# The biaxial strain in the (0001) plane at which Si3Ge5 (P3m1) reaches a target mean nearest-neighbour distance

The aim here is to find the biaxial strain in the (0001) plane that gives Si3Ge5 (P3m1) a mean nearest-neighbour distance of 2.4295 Å within 0.0005 Å. All calculations were done with PBE in the unnamed plane-wave code. Only 0, +0.5, +1 and +1.5 % can be used as settings.

A first run at +1.5 % results in 2.4359 Å. I found the value to be too high. As stretching a crystal usually moves its atoms apart, the next setting to try was +0.5 %, and it gave 2.4294 Å. This meets the target: at +0.5 %, the value is 2.4294 Å.